Question: which of 9 crystals that contain cerium reaches a maximum zone-centre phonon frequency without LO shift of 552 cm⁻¹, within 20 cm⁻¹? Candidates are taken one by one and calculated with MACE-MPA-0 in MACE. From previous calculations, the bulk moduli of the candidates are:

| candidate | structure | bulk modulus (GPa) |
|---|---|---|
| Ce2AlRuO6 | P4/mmm | 197.0 |
| Ce2LuYO6 | Pm | 120.1 |
| Ce2TiO6 | P-3m1 | 190.6 |
| Ce2CuO4 | I4/mmm | 140.5 |
| KCeTiO4 | P4/nmm | 84.3 |
| Ce2CdPt2Pb | Cm | 63.6 |
| Ce2CuS4 | I4/mmm | 71.1 |
| CeTiS2 | R-3m | 81.0 |
| CeCu2BiSe2O2 | P4mm | 64.9 |

In previous results for crystals that contain cerium, the maximum zone-centre phonon frequency without LO shift is mostly higher when the bulk modulus is higher. That trend guides which candidate to try.

1. The search begins with Ce2CdPt2Pb, whose maximum zone-centre phonon frequency without LO shift is 128 cm⁻¹.
2. Below the target. Next is Ce2CuO4, with a bulk modulus of 140.5 GPa, which is higher. The calculation gives 491 cm⁻¹.
3. That is below the target, so the next candidate has a higher bulk modulus: Ce2TiO6, at 190.6 GPa. It gives 556 cm⁻¹.

So this crystal meets the target 552 cm⁻¹, and no further candidates need to be checked.